# Finding the share of Co replaced by Pd that gives Co (hcp) a target lattice parameter c

At what share of Co replaced by Pd does the lattice parameter c of Co (hcp) come to 4.352 Å, within 0.040 Å? To find out, we ran r2SCAN calculations in VASP at several settings. Runs are only possible at the following settings: 0, 37.5, 50, 75 and 100 %.

Starting from 0 %, the result is 4.015 Å.
The first run used the setting at the very end of the range, and its result came out too low. That leaves only the settings on one side of it, so the next run used 50 %, which gave 4.270 Å.
From a straight line through the previous two points, the target should lie at roughly 66 %. Running at the nearest setting, 75 %, gives 4.468 Å.
The target of 4.352 Å lies between the results for 50 % and 75 %, two neighbouring settings, and neither is close enough to count. The search therefore ends with 50 % as the closest setting, at 4.270 Å. Linear interpolation between the two results suggests the target would be reached at about 60 %.